Films with (10-10) faces: screening for a given electron affinity

The question is which of 9 films with (10-10) faces has an electron affinity of 3.23 eV, within 0.04 eV. I calculated candidates one at a time using r2SCAN in the unnamed code. All structures come from an earlier relaxation with PBEsol.

I collected the band gap of the candidates from earlier calculations in this table:

| candidate | crystal structure | film | band gap (eV) |
|---|---|---|---|
| Mg3ZnO4(10-10) | – | 12 Å, Zn at the surface | 2.7 |
| CdTe(10-10) | P3_121 | 5.2 Å | 1.6 |
| Hf3As2S3(10-10) | P-62m | 6.2 Å | 0.2 |
| CdSe(10-10) | wurtzite | 18.6 Å | 1.4 |
| Pb2SeS(10-10) | R-3m | 6.1 Å | 0.2 |
| Cs5RbCl6(10-10) | P-3m1 | 12.6 Å | 4.0 |
| Ga4BN5(10-10) | – | 14 Å, B at the surface | 2.3 |
| Sn3Te2S(10-10) | P-3m1 | 15.0 Å | 0.2 |
| Ga4InN5(10-10) | – | 14 Å, In at the surface | 0.8 |

The choice follows a trend seen earlier among films with (10-10) faces, where a larger band gap mostly goes with a smaller electron affinity.

The first candidate is Ga4BN5(10-10), and its electron affinity comes out as 3.83 eV. Above the target, so I went to a larger band gap. Mg3ZnO4(10-10) (2.7 eV) gives 3.25 eV. Done: Mg3ZnO4(10-10) gives 3.25 eV, which is within tolerance, after two runs in total.